The question here is which of 11 films with (10-10) faces reaches a surface energy of 0.27 J/m², give or take 0.05 J/m². We calculated the surface energy one candidate at a time, using PET-OMAD-S in UPET 0.3.1.

Here are the mean nearest-neighbour distances of all the candidates, as found in earlier calculations.

| candidate | crystal structure | film | mean nearest-neighbour distance (Å) |
|---|---|---|---|
| Al(10-10) | P6_3/mmc | 7.4 Å | 2.811 |
| GaP(10-10) | wurtzite | 6.7 Å | 2.292 |
| Zr3CN2(10-10) | P-3m1 | 11.3 Å | 2.180 |
| ZnO(10-10) | wurtzite | 14.0 Å | 1.927 |
| K(10-10) | P6_3/mmc | 8.2 Å | 4.600 |
| LiBr(10-10) | wurtzite | 3.6 Å | 2.426 |
| AuPd(10-10) | R-3m | 4.9 Å | 2.679 |
| CdSe(10-10) | wurtzite | 11.2 Å | 2.586 |
| InN(10-10) | wurtzite | 12.3 Å | 2.112 |
| LiSbTe2(10-10) | P-3m1 | 11.1 Å | 2.899 |
| MgSc2N(10-10) | P6_3/mmc | 13.9 Å | 2.398 |

Among films with (10-10) faces, earlier results show that a lower surface energy is mostly found where the mean nearest-neighbour distance is larger. This guided our choice.

For AuPd(10-10), our first candidate, we get a surface energy of 1.47 J/m².

This is too high, so next we tried a crystal with a larger mean nearest-neighbour distance: LiSbTe2(10-10), whose mean nearest-neighbour distance is 2.899 Å. It gives 0.31 J/m².

So this is the crystal we were looking for.